## Locating a crystal with a specified electron affinity among films that contain arsenic

The aim is to find, among 9 films that contain arsenic, one with an electron affinity of 3.801 eV within 0.100 eV. Candidates are calculated one by one using r2SCAN in the unnamed plane-wave code. The mean nearest-neighbour distance of each candidate is known from earlier calculations and is listed below.

| candidate | crystal structure | film | mean nearest-neighbour distance (Å) |
|---|---|---|---|
| Ga2BSbAs2(11-20) | P3m1 | 9.7 Å | 2.2731 |
| Ba2CdAs2(100) | Cmc2_1 | 4.6 Å | 2.8279 |
| LaAs2(001) | P2_1/c | 20.3 Å | 2.6683 |
| Ga2SbAs(11-20) | P3m1 | 6.3 Å | 2.4859 |
| Ga2InAs2P(11-20) | P3m1 | 8.2 Å | 2.4286 |
| Zn2CuAs2O8(001) | P-1 | 18.8 Å | 1.7455 |
| CdGeAs2(110) | I-42d | 12.6 Å | 2.4709 |
| Co2As2O7(110) | C2/m | 5.0 Å | 1.7448 |
| Sr2ZnAsP(110) | Cmc2_1 | 8.2 Å | 2.5886 |

For films that contain arsenic, earlier calculations indicate that a smaller electron affinity mostly accompanies a larger mean nearest-neighbour distance. The candidates are ranked accordingly. We begin with Zn2CuAs2O8(001), which gives 6.055 eV. The result lies above the target. We therefore move to a larger mean nearest-neighbour distance and try Ga2BSbAs2(11-20) (2.2731 Å), which gives 4.154 eV. A straight line through the last two results puts the target at a mean nearest-neighbour distance of about 2.3711 Å. Of the remaining candidates, Ga2InAs2P(11-20) comes closest (2.4286 Å), and it gives 3.788 eV. That matches the target within the tolerance, and the search stops.